# The strain along [100] under uniaxial stress at which Co4SiGe7 (C2) reaches a given mean nearest-neighbour distance

Target: a mean nearest-neighbour distance of 2.4456 Å for Co4SiGe7 (C2), within 0.0006 Å. Variable: strain along [100] under uniaxial stress. Method: PBE in VASP. The calculations can be done at -1.5, -0.75, 0, +0.75 and +1.5 % and at no other setting.

The first run is at +1.5 %. It gives 2.4466 Å. Because stretching a crystal usually moves its atoms apart and the current value is too high, the next setting to try is 0 %. This yields 2.4409 Å. The results at 0 % and +1.5 % bracket the target. So +0.75 % is next. Result: 2.4438 Å. No setting reaches 2.4456 Å within the tolerance. The two neighbouring settings +0.75 % and +1.5 % give results on either side of it. Of these, +1.5 % is closer, with 2.4466 Å. Drawing a straight line between the results gives roughly +1.23 %.